For CoNi7Si4Ge4 (Pm), we are looking for the biaxial strain in the (010) plane that gives an in-plane stress of −0.55 GPa within 0.10 GPa. Each run is a SevenNet-0 calculation in SevenNet. Only -2, -1, +1 and +2 % are open to us as settings for the runs.

We started at +2 % and got 1.06 GPa. Our current value is too high, and more stretching needs more tensile stress. That tells us which side to search, so the next setting was −1 %, giving −0.59 GPa. That is within the tolerance, so the search ends here after two runs.